Candidates are taken from 11 crystals that contain barium and calculated one by one with VASP at the HSE03 level, until one has a band gap within 0.1 eV of 1.1 eV. Structure relaxation was carried out with PBE prior to the calculations reported here.

Each candidate is listed with its known mean atomic mass.

```
candidate,structure,mean atomic mass (u)
BaSnO3,cubic perovskite,60.8
BaSrTi2O6,R3m,41.7
BaSnO2,P4mm,72.0
Ba3BiN,P6_3/mmc,127.0
Ba2TaCoO6,P4/mmm,61.1
Ba2ZrTiO6,P4mm,51.0
BaCeO2F2,R3m,57.9
Ba2ZrTiO6,Fm-3m,51.0
Ba6BiSbN2,P-6m2,118.3
BaSe2,I4/mmm,98.4
BaTiO3,Amm2,46.6
```

The choice of the next candidate follows a trend seen in earlier results for crystals that contain barium: a higher mean atomic mass mostly comes with a smaller band gap.

For BaSrTi2O6, the first candidate, the calculation gives 3.5 eV. The value is too high. BaSe2, whose mean atomic mass is higher at 98.4 u, is calculated next and gives 1.8 eV. A straight line through the last two results puts the target at a mean atomic mass of about 121.7 u. Of the candidates left, Ba6BiSbN2 comes nearest, at 118.3 u, and it gives 1.2 eV. Search complete: this crystal meets 1.1 eV.